We look for the biaxial strain in the (10-10) plane that brings the density of Zr6NiTe2 (P-62m) to 8.10 g/cm³, allowing a deviation of 0.01 g/cm³. Each run uses LDA in VASP. Keep in mind that the crystal can be computed at -2.4, -1.6, -0.8 and 0 % only.

A first run is made at −1.6 %, and it gives 8.02 g/cm³.

The value so far is too low. Since stretching a crystal usually lowers its density, the next setting to try is −2.4 %, which gives 8.10 g/cm³. That result is close enough to 8.10 g/cm³, and the search stops after two runs.